Among 9 crystals of space group P3m1, the aim is one with a maximum zone-centre phonon frequency without LO shift of 330.54 cm⁻¹, within 3.00 cm⁻¹. Candidates are calculated one after another with PET-MAD-S 1.6+D3(BJ) in UPET. Below is the mean nearest-neighbour distance of each candidate, taken from earlier calculations.

```
candidate   mean nearest-neighbour distance (Å)
SiSnSe3S                                  2.550
GaIn3TeSe3                                2.636
HfSeS                                     2.583
GaInTeSe                                  2.633
GeSnSe3S                                  2.593
Ga2In2SeS3                                2.464
In4TeSe2S                                 2.665
Hg2TeS                                    2.621
Zn2BrCl3                                  2.488
```

Earlier results for crystals of space group P3m1 show that those with a larger mean nearest-neighbour distance mostly have a lower maximum zone-centre phonon frequency without LO shift. I used this to choose the candidates. Zn2BrCl3 comes first. The calculation gives 271.59 cm⁻¹. The value is too low, so a smaller mean nearest-neighbour distance is needed. Ga2In2SeS3, at 2.464 Å, gives 332.07 cm⁻¹. That meets the target of 330.54 cm⁻¹, and the search stops after two runs.